**Finding a target mean nearest-neighbour distance among crystals of space group P6_422**

We now ask which of 10 crystals of space group P6_422 has a mean nearest-neighbour distance of 2.8092 Å, within 0.0500 Å. The mean nearest-neighbour distance is calculated with PBEsol in VASP, one candidate at a time. We already know the mean atomic mass of each crystal, and the table gives these values.

```json
[
  {"candidate": "WSn2", "mean atomic mass (u)": 140.4},
  {"candidate": "CO2", "mean atomic mass (u)": 14.7},
  {"candidate": "ZnSe", "mean atomic mass (u)": 72.2},
  {"candidate": "GeO2", "mean atomic mass (u)": 34.9},
  {"candidate": "SiO2", "mean atomic mass (u)": 20.0},
  {"candidate": "HgTe", "mean atomic mass (u)": 164.1},
  {"candidate": "VGa2", "mean atomic mass (u)": 63.5},
  {"candidate": "SnO2", "mean atomic mass (u)": 50.2},
  {"candidate": "NbSi2", "mean atomic mass (u)": 49.7},
  {"candidate": "MgTe", "mean atomic mass (u)": 76.0}
]
```

Among crystals of space group P6_422, a higher mean atomic mass has mostly gone together with a larger mean nearest-neighbour distance in earlier results. This helps us decide which candidate to try next.

We begin with CO2, which gives 1.3889 Å. We are below the target, and a crystal with a higher mean atomic mass comes next: WSn2, at 140.4 u. Its result is 2.8894 Å. We are above the target, and a crystal with a lower mean atomic mass comes next: MgTe, at 76.0 u. Its result is 2.8125 Å. The result lies within the tolerance, which makes this the crystal sought. No further candidates need to be checked.